## Picking a crystal by its formation energy from among crystals that contain boron

The task: find among 11 crystals that contain boron one whose formation energy is -0.2639 eV/atom, within 0.0500 eV/atom. I worked through the candidates one at a time with RPA@r2SCAN in VASP. I used crystal structures that had already been relaxed with r2SCAN+rVV10.

The mean atomic mass is already known for all candidates, as listed here:

| candidate | structure | mean atomic mass (u) |
|---|---|---|
| B3PN2 | Cmcm | 15.24 |
| BN | Fmm2 | 12.41 |
| Ga5BN6 | P-62m | 36.96 |
| BN | wurtzite | 12.41 |
| B6P5N | P-62m | 19.48 |
| BSbAsP | R3m | 59.62 |
| BN | P-6m2 | 12.41 |
| GaBN2 | P-6m2 | 27.14 |
| GaB2N3 | Amm2 | 22.23 |
| GaBN2 | Amm2 | 27.14 |
| GaB5N6 | P-62m | 17.32 |

In earlier results for crystals that contain boron, a higher mean atomic mass is mostly paired with a higher formation energy. I used that pattern to decide which candidate to try.

I began with B3PN2 and got -0.6118 eV/atom. The result is below the target, so I picked GaB2N3, whose mean atomic mass is higher at 22.23 u. It gives -0.8392 eV/atom. The rule of thumb failed for GaB2N3, whose result moved away from the target. So the mean atomic mass is only part of the picture, and I continued. Since the value is too low, I chose Ga5BN6, with a mean atomic mass of 36.96 u, which is higher. The result is -0.2827 eV/atom. This crystal fits the target of -0.2639 eV/atom, and I stopped there after three runs.